Tuning the maximum zone-centre phonon frequency without LO shift of TiO2 (P3_221) by biaxial strain in the (0001) plane

We search for the biaxial strain in the (0001) plane that brings the maximum zone-centre phonon frequency without LO shift of TiO2 (P3_221) to 916.68 cm⁻¹ within 0.80 cm⁻¹, using Buckingham in LAMMPS. Runs are available at -0.8, 0, +0.8 and +1.6 % and at no other setting.

The first run, at -0.8 %, gives 927.44 cm⁻¹.

The opening run at the edge of the range returns a value above the target. That leaves settings on one side only, and +0.8 % comes next, with a result of 916.91 cm⁻¹.

The result lies within the tolerance, which ends the search after two runs.